### Finding the biaxial strain in the (001) plane at which Ga2InBAs4 (Pm) reaches a target density

Calculations with PBEsol in VASP are used to find the biaxial strain in the (001) plane that brings the density of Ga2InBAs4 (Pm) to 5.290 g/cm³, within 0.010 g/cm³. Calculations can be done at 0, +1.2, +2.4 and +3.6 % and at no other setting.

The first run, at +3.6 %, gives 5.196 g/cm³.

It is known that stretching a crystal usually lowers its density. With the current value too low, the search continues at +2.4 %, which yields 5.284 g/cm³.

This is within the tolerance, and the search ends.